The target is a density of 2.8 g/cm³, with a tolerance of 0.1 g/cm³, among 10 crystals that contain potassium. Each candidate is calculated in turn with PBE in the unnamed plane-wave code. Below, each candidate is shown with its mean atomic mass, which is available in advance.

| candidate | mean atomic mass (u) |
|---|---|
| KCl (CsCl type) | 37 |
| KCdCO3F (P-6m2) | 33 |
| KAs2 (Immm) | 63 |
| KC (CsCl type) | 26 |
| KRu (WC type) | 70 |
| KTi (P4/nmm) | 43 |
| K2ZrO2 (P6/mmm) | 40 |
| KI (NiAs type) | 83 |
| K3OF (Pm-3m) | 30 |
| KTi2 (fluorite) | 45 |

Among crystals that contain potassium, a higher mean atomic mass has mostly gone with a higher density in earlier results, and the search uses this as a guide.

The first candidate is KRu, and its density comes out as 5.9 g/cm³.

Since the value is above the target, a candidate with a lower mean atomic mass is chosen: K3OF, at 30 u. Its result is 1.9 g/cm³.

A linear estimate from the last two results gives a mean atomic mass of about 39 u. With 40 u, K2ZrO2 is the closest of the remaining crystals, and it yields 2.8 g/cm³.

This is the crystal that was looked for, so the search ends here.